At which biaxial strain in the (0001) plane does HfSe2 (CdI2 type) have a volume per atom of 24.1 Å³? Tolerance 0.1 Å³. Runs use rev-vdW-DF2 in CP2K. Settings are limited to -4.5, -3, -1.5 and 0 %. Other values cannot be run.

Started at −4.5 %. Result: 23.5 Å³. So far the value is too low. We know that stretching a crystal usually gives it more volume. That points to −3 %, which gives 24.1 Å³. Close enough to 24.1 Å³. Search done after two runs.